We searched for the biaxial strain in the (111) plane at which the band gap of ZnTe (zinc blende) equals 2.62 eV to within 0.02 eV. All runs used mTASK as implemented in VASP. The geometries come from an earlier relaxation with r2SCAN. Calculations are available only at 0, +0.75, +1.5 and +2.25 %.

A first calculation at 0 % yielded 2.66 eV. Starting at the limit of the range, the first run gave too high a value. The remaining settings all lie on one side of it. Of these, +1.5 % comes next. Its run gives 2.44 eV.

The runs at 0 % and +1.5 % enclose the target. The next run, at +0.75 %, gave 2.54 eV. The search ends without a suitable setting. The neighbouring settings 0 % and +0.75 % bracket the target of 2.62 eV. Both results lie outside the tolerance. The nearer result is 2.66 eV, obtained at 0 %. Linear interpolation places the target at about +0.25 %.